This section determines the pressure at which Sr2ZrTiO6 (P4/mmm) attains a band gap of 2.384 eV, within 0.009 eV, using PBE calculations carried out in VASP 6.6.1. Calculations are available at 0, 5, 10 and 15 GPa and at no other settings.

A first calculation is made at 15 GPa and returns 2.501 eV.

Too high a value from the first run, made at the end of the available range, leaves only one direction open. The next run therefore uses 5 GPa and gives 2.389 eV.

This lies within the tolerance of the target, and the search ends after two runs.